**Searching among crystals of space group Cmmm for a crystal with a chosen maximum atomic spin moment**

The aim is to find which of 14 crystals of space group Cmmm has a maximum atomic spin moment of 3.814 μB, within 0.100 μB, calculating one candidate at a time with WC in FLEUR MaX-R8.1. Relaxation of the structures had been done with PBEsol before this step. Each candidate's density of states near the Fermi level, taken from earlier calculations, appears in the following table.

| candidate | DOS within 0.2 eV of the Fermi level (states/eV per atom) |
|---|---|
| MnPt5 | 1.05 |
| CoW5 | 0.90 |
| HfTi2CrN4 | 0.41 |
| TiTaO4 | 0.58 |
| Mn3Zn2Au | 0.86 |
| Al3Fe5 | 0.93 |
| MnCo2Pt5 | 1.03 |
| TaRuO4 | 0.64 |
| Fe4Co3Ni | 1.00 |
| NbVO4 | 0.54 |
| Fe3Ni | 1.15 |
| Fe3Co | 0.95 |
| MnPd5 | 1.17 |
| Fe2Ni2PdPt3 | 0.89 |

For crystals of space group Cmmm, earlier results indicate that maximum atomic spin moment is mostly larger where density of states near the Fermi level is higher. The search uses this to pick candidates.

Starting with MnCo2Pt5, the calculation gives 3.394 μB. Too low. Next is Fe3Ni, whose density of states near the Fermi level of 1.15 states/eV per atom is higher, with a result of 2.387 μB. The result for Fe3Ni moved away from the target, against the rule of thumb, so density of states near the Fermi level is not all that counts. The search goes on. Since the result is too low, MnPd5 is chosen next for its higher density of states near the Fermi level of 1.17 states/eV per atom, and it gives 3.841 μB. With this result the crystal that was looked for has been found.